Matching a required formation energy within crystals that contain aluminium

A formation energy of -0.408 eV/atom, to within 0.040 eV/atom, is sought among 11 crystals that contain aluminium. One candidate at a time is calculated with r2SCAN in VASP 6.6.1.

Known values of the mean atomic mass are given for all candidates in the following table.

```
candidate	structure	mean atomic mass (u)
Sc3AlC	Pm-3m	35
Al3B3PN5	Amm2	18
NbAl6Mo	Cmmm	44
Y3Al3Ga2N8	P3m1	37
AlIn2BSb4	Cm	94
Al2TeSe	P4/mmm	65
AlGaIn2AsP3	Cm	62
Ti3AlC2	P6_3/mmc	32
Al5Ga3Sb4As4	Pm	71
AlAgTe2	P-4m2	98
Al3InAg4Se8	C2	79
```

In earlier results for crystals that contain aluminium, the mean atomic mass and the formation energy mostly rise together: a higher mean atomic mass is accompanied by a higher formation energy. The choice of candidates follows this trend.

1. A first calculation is made for Al2TeSe, giving 0.137 eV/atom.
2. Too high a value calls for a lower mean atomic mass, and Ti3AlC2, with 32 u, is calculated next, yielding -0.925 eV/atom.
3. By a straight line through the last two points, the target lies near a mean atomic mass of 48 u. NbAl6Mo, with 44 u, comes closest and gives -0.397 eV/atom.

The search is ended here, since this crystal is the one sought. It was found after three runs.